# Which value of the shear strain between [110] and [001] brings SiC (zinc blende) to the wanted band gap

I wanted to find the shear strain between [110] and [001] at which SiC (zinc blende) has a band gap of 1.58 eV (tolerance 0.01 eV), so I ran the unnamed code with r2SCAN+D4 at several settings. The settings available to me are 0, +0.75, +1.5 and +2.25 %, and nothing in between.

The first calculation was at 0 %. It came out at 1.71 eV. The value from my first run was too high, and that run had used the last setting available in that direction. That left one side only, so I tried +0.75 % and got 1.67 eV. The last two runs, joined by a straight line, point to about +2.44 %. I went with +2.25 %, the closest I could do, which gave 1.58 eV. This is close enough to 1.58 eV, and the search ended with that run.